The question for this entry: which of 13 crystals of three elements has a Young's modulus of 420 GPa, within 10 GPa? We calculate the Young's modulus with PET-OMAD-S in UPET, one candidate at a time. The following table collects the volume per atom of the candidates from earlier calculations.

```
candidate,volume per atom (Å³)
MgCd3Te4 (Cm),34.0
YRu3B2 (P6/mmm),12.8
Cu4SeS3 (P3m1),17.5
Zr2HfN3 (P-3m1),11.6
Al4CuIr (R-3m),16.3
LiMgP (half-Heusler),17.7
Ta3VC4 (Pmmm),10.5
Ga3AlAs4 (R3m),22.8
TiWO4 (Cmmm),10.7
MoGeO4 (I-4m2),11.8
BaMg2P2 (P-3m1),24.6
Si3Sn2Pb3 (R3m),30.8
WMoO6 (P4/mmm),13.7
```

Among crystals of three elements, a larger volume per atom mostly goes with a lower Young's modulus, according to earlier results. This tells us where to look first. We start with WMoO6, which gives 306 GPa. To bring the value up we choose a smaller volume per atom: Ta3VC4 has 10.5 Å³ and gives 423 GPa. With 423 GPa, Ta3VC4 meets the target of 420 GPa, so we stop here after two runs.